The formation energy of crystals that contain zinc and the search for a match

We look among 10 crystals that contain zinc for a formation energy of -1.137 eV/atom, within 0.050 eV/atom. The formation energy is computed for a single candidate at a time, using LDA in CP2K 2026.2.

For each candidate, the mean nearest-neighbour distance comes from earlier calculations. They are listed here.

| candidate | structure | mean nearest-neighbour distance (Å) |
|---|---|---|
| Mg3ZnO4 | Cm | 1.959 |
| Zn4TeSe3 | P3m1 | 2.442 |
| Zn2PBr | R3m | 2.331 |
| Mg2ZnCd2O5 | Cm | 2.000 |
| Mg2Zn3S5 | R3m | 2.332 |
| Mg5ZnSeS5 | P2 | 2.400 |
| Mg3ZnSe2S2 | C2 | 2.396 |
| ZnCd2HgTe4 | Pm | 2.706 |
| Zn2TeSe | P3m1 | 2.471 |
| ZnSn3O4 | Amm2 | 2.081 |

For crystals that contain zinc, earlier results point one way. When the mean nearest-neighbour distance is larger, the formation energy is mostly higher too. That helps decide which candidate to try.

We start with Zn4TeSe3. The result is -0.592 eV/atom.

Too high. Mg2Zn3S5 has a smaller mean nearest-neighbour distance, namely 2.332 Å, so it comes next. It gives -1.120 eV/atom.

The result is within the tolerance of the target value. This crystal is the answer.